Let's search 12 crystals of three elements for one whose band gap comes to 5.74 eV, within 0.10 eV, calculating one candidate at a time with MS2 in GPAW 26.7.0. Before any of these calculations, the crystal structures had been relaxed with r2SCAN, which is another method.

Already known for each candidate is its mean atomic mass, shown below.

| candidate | mean atomic mass (u) |
|---|---|
| SnSiO4 (Cmmm) | 35.13 |
| Al5GaN6 (P4/mmm) | 24.06 |
| RbClO3 (R3m) | 33.78 |
| CdZnS2 (P3m1) | 60.48 |
| Rb2Pt3S4 (Fmmm) | 98.27 |
| W3MoO12 (Amm2) | 52.47 |
| AlGa3P4 (Cm) | 45.01 |
| LaCuO2 (R-3m) | 58.61 |
| Nb6GaPb (Pm-3) | 104.29 |
| In2SnF6 (Fm-3m) | 51.37 |
| HfSnC2 (P-4m2) | 80.31 |
| Si2GeSn (Cm) | 61.88 |

So for crystals of three elements, earlier results say the mean atomic mass and the band gap mostly move in opposite directions. A higher mean atomic mass tends to mean a smaller band gap, and we pick on that basis. First up is Nb6GaPb, at 0.00 eV. Below the target. Next is RbClO3, whose mean atomic mass is lower at 33.78 u, giving 5.76 eV. So the search is over, since this crystal is the one being looked for.